## How the strain along [100] under uniaxial stress controls the volume per atom of Sr2ScNbO6 (I4/m)

We want to know the strain along [100] under uniaxial stress for which the volume per atom of Sr2ScNbO6 (I4/m) comes to 13.13 Å³ within 0.02 Å³. Calculations with PBEsol, carried out in VASP, will tell us. Keep in mind that runs are available only at -1.5, 0, +1.5 and +3 %, so the answer has to be one of these values.

At 0 %, where we start, the calculation gives 12.94 Å³. Our current result is too low, and we know that stretching a crystal usually gives it more volume. This tells us which side of the range to search, and the next run, with +1.5 %, gives 13.04 Å³. If we draw a straight line through the two most recent results, it meets the target near +2.9 %. We therefore run at +3 %, the closest setting we can use, and get 13.14 Å³. Since the value now falls within the tolerance, no further runs are needed, and the search finishes after three runs.

Taken together, the calculations above make up the following list of runs, given in chronological order.

| strain (%) | volume per atom (Å³) |
|---|---|
| 0 | 12.94 |
| 1.5 | 13.04 |
| 3 | 13.14 |